This section identifies which of 10 films with (11-20) faces reaches an ionisation energy of 4.43 eV to within 0.04 eV. Each candidate is calculated in turn with RPBE in GPAW 26.7.0. The calculations start from structures previously relaxed with PBEsol.

Earlier calculations give the band gap for every candidate, as listed in the following table.

| candidate | crystal structure | film | band gap (eV) |
|---|---|---|---|
| ScInN2(11-20) | – | 7 Å, Sc at the surface | 1.427 |
| GaAlP2(11-20) | R3m | 5.8 Å | 0.504 |
| Zn3Te2Se(11-20) | P3m1 | 8.4 Å | 1.948 |
| AlGa2Sb2P(11-20) | P3m1 | 6.3 Å | 0.157 |
| AlGa2SbP2(11-20) | – | 8 Å, Sb at the surface | 0.951 |
| ZnHgS2(11-20) | P3m1 | 7.9 Å | 1.699 |
| SnGeSiC(11-20) | P3m1 | 7.4 Å | 0.323 |
| Sn2PbTe2Se(11-20) | P3m1 | 8.8 Å | 0.671 |
| Ga2Te3(11-20) | R-3m | 4.1 Å | 1.129 |
| K4ZnAs2(11-20) | R-3m | 14.2 Å | 0.477 |

The choice of candidates follows a trend from earlier results for films with (11-20) faces: a larger band gap mostly comes with a higher ionisation energy.

Zn3Te2Se(11-20) is calculated first and gives an ionisation energy of 5.22 eV.

The value is too high. We therefore turn to Ga2Te3(11-20), whose band gap is smaller at 1.129 eV, and obtain 4.97 eV.

Being above the target, the result calls for a smaller band gap. The next candidate, Sn2PbTe2Se(11-20) at 0.671 eV, gives 4.41 eV.

This matches the target of 4.43 eV, so the search ends with this crystal.